Finding the pressure that gives ZrHfO4 (P4/mmm) a target volume per atom

Calculations with PBE in CP2K 2026.2 are used to find out at which pressure the volume per atom of ZrHfO4 (P4/mmm) equals 10.466 Å³, to within 0.040 Å³. Calculations are possible at 0, 5, 10 and 15 GPa. Settings in between these values are not covered.

At 0 GPa, the first calculation gives 10.935 Å³. The current result is too high. Since pressure lowers the volume per atom, the next setting is chosen on the side that corrects this, which is 10 GPa. It gives 10.532 Å³.

The last step helped without going far enough, so the search goes on to 15 GPa. There the result is 10.357 Å³. The target of 10.466 Å³ lies between the results for 10 GPa and 15 GPa, which are neighbouring settings, but neither result is within the tolerance. The closest is 10 GPa, with 10.532 Å³. A straight line between the two results reaches the target at about 11.9 GPa.